**Matching a target net spin moment per atom within crystals that contain aluminium**

The task is to find, among 8 crystals that contain aluminium, one with a net spin moment per atom of 0.8 μB to within 0.1 μB. I run PBEsol in Quantum ESPRESSO 7.5 for one candidate after another. From earlier calculations I already have the density of states near the Fermi level for every candidate:

```
candidate     structure  DOS within 0.2 eV of the Fermi level (states/eV per atom)
Al3CoPtRu          P4mm                                                      0.354
AlFe3Ni3Sb         Amm2                                                      0.800
Al5CoNi2CuIr         Pm                                                      0.374
Mn3Al            I4/mmm                                                      0.953
AlFe2Co          P4/mmm                                                      0.923
Al5Ag2IrRu         Pmm2                                                      0.682
TiAlCo2          P4/mmm                                                      0.696
Al3CoNi             R3m                                                      0.920
```

Among crystals that contain aluminium, a higher density of states near the Fermi level has mostly gone with a larger net spin moment per atom in earlier results, and this guides my choice.

I start with TiAlCo2, which gives 0.2 μB. The result is below the target. Next is AlFe2Co, with a higher density of states near the Fermi level of 0.923 states/eV per atom, which gives 1.4 μB. Drawing a straight line through the last two points, I expect the target near a density of states near the Fermi level of 0.809 states/eV per atom. I take AlFe3Ni3Sb, at 0.800 states/eV per atom the nearest one left, and get 0.8 μB. With this crystal the search is complete after three runs.